Question: which of the 13 crystals of four elements reaches a band gap of 5.00 eV, within 0.20 eV? It is answered by calculating one candidate at a time with HSEsol in VASP 6.6.1. All structures come from an earlier relaxation with r2SCAN, a different method.

The table gives the known mean atomic mass of the candidates:

| candidate | mean atomic mass (u) |
|---|---|
| Cs2SnBr5Cl (I4mm) | 91.1 |
| BaTaNO2 (P4/mmm) | 72.9 |
| In2CdSnO6 (P-6m2) | 55.7 |
| CsSnI2Br (P4/mmm) | 117.1 |
| LaScAl2O6 (P-3m1) | 33.4 |
| Al2Ga3InAs6 (P3m1) | 69.0 |
| TiSi2GeO8 (P3m1) | 25.4 |
| Ti2GeSnO8 (P3) | 34.6 |
| Ba2TaGaO6 (Fm-3m) | 62.1 |
| GeBi2Te2S2 (Imm2) | 115.7 |
| Ga2In4As3N3 (P3m1) | 72.1 |
| Pb5Te2SeS2 (I4mm) | 143.4 |
| ZrHf2VO8 (Cmmm) | 52.3 |

To choose the next candidate, use the trend seen earlier for crystals of four elements: those with a higher mean atomic mass mostly have a smaller band gap. The search begins with In2CdSnO6, which gives 0.00 eV. The result lies below the target, so TiSi2GeO8, whose mean atomic mass is lower at 25.4 u, is tried. It gives 6.14 eV. A straight line through the last two results puts the target at a mean atomic mass of about 31.0 u. Of the crystals left, LaScAl2O6 comes nearest (33.4 u) and gives 4.95 eV. The search therefore ends here, after three runs, with the crystal that reaches 5.00 eV.